Among 15 crystals that contain oxygen, one is sought whose exciton binding energy lies within 0.050 eV of 0.672 eV. The exciton binding energy is obtained candidate by candidate from HSE06+BSE calculations in VASP. The geometries were taken from an earlier relaxation with HSE06.

Earlier calculations give the refractive index at 589 nm with excitons of every candidate, as set out in the following table.

| candidate | structure | refractive index at 589 nm, with excitons |
|---|---|---|
| SiO2 | I4_1/amd | 1.762 |
| HfTiZn2O6 | R3 | 2.224 |
| Ba2Al3GaO8 | P3 | 1.771 |
| SrZrO3 | Imma | 2.096 |
| ScVO4 | I4_1/amd | 2.302 |
| SrZrO3 | R-3c | 2.117 |
| LiNbO3 | R3c | 2.361 |
| SrWO4 | I4_1/a | 1.938 |
| Ca3V2O8 | C2/m | 2.027 |
| Sc2GeSnO7 | Cm | 1.986 |
| SnSiO4 | P321 | 1.678 |
| SiO2 | P6_222 | 1.548 |
| ZrGeO4 | I4_1/a | 2.189 |
| TiSnO4 | I-4m2 | 2.308 |
| BiVO4 | I4_1/amd | 2.446 |

Within crystals that contain oxygen, earlier work shows that a smaller exciton binding energy is mostly found together with a higher refractive index at 589 nm with excitons, and candidates are chosen accordingly. The search begins with BiVO4, which gives 0.485 eV. The value lies below the target, so LiNbO3, whose refractive index at 589 nm with excitons of 2.361 is lower, is calculated next, giving 0.703 eV. With the target of 0.672 eV met within the tolerance, the search ends here, after two runs, with this crystal.